Runs with PET-OMAD-S in UPET 0.3.1 are used to find the biaxial strain in the (10-10) plane at which AlInO3 (P6_3/mmc) has a density of 5.65 g/cm³, to within 0.01 g/cm³. Calculations are available only at the following settings: -1, 0, +1 and +2 %.

The search begins at 0 %, which gives 5.76 g/cm³.

As the result to date is too high, and because stretching a crystal usually lowers its density, the search moves to +1 %. This gives 5.70 g/cm³.

Drawing a straight line through the last two results gives about +1.8 % for the target. The run is made at +2 %, the nearest available setting, and yields 5.65 g/cm³.

This is within the tolerance, and the search ends after three runs.